The task is to find which of 12 crystals that contain arsenic has a minimum direct gap of 0.600 eV, within 0.070 eV. We calculate the minimum direct gap for one candidate at a time with WC in FLEUR. Structure relaxation was done beforehand, using PBEsol. The following table gives the known mean atomic mass for each candidate.

| candidate | structure | mean atomic mass (u) |
|---|---|---|
| Al3AsP2 | Cc | 36.3 |
| Al2InSbAs2 | I-4m2 | 73.4 |
| K3As | P6_3/mmc | 48.1 |
| Ca3AsI3 | Pm-3m | 82.3 |
| CdSiAs2 | I-42d | 72.6 |
| Ga3AsP2 | I-4m2 | 57.7 |
| Ca2AsI | R-3m | 70.5 |
| Ga3AsP2 | P3m1 | 57.7 |
| SrCd2As2 | P-3m1 | 92.5 |
| Al3AsP2 | P3m1 | 36.3 |
| Al5As3P2 | R3m | 42.2 |
| Ca4As2O | I4/mmm | 46.6 |

Within crystals that contain arsenic, earlier results link the two properties. Crystals with a higher mean atomic mass mostly have a smaller minimum direct gap, and we pick the next candidate with this in mind.

First we calculate Ga3AsP2 (I-4m2) and get 1.226 eV.

Too high. We pick Al2InSbAs2, whose mean atomic mass is higher at 73.4 u, and obtain 0.593 eV.

Its value is close enough to 0.600 eV, which makes it the crystal we wanted. The search took two runs.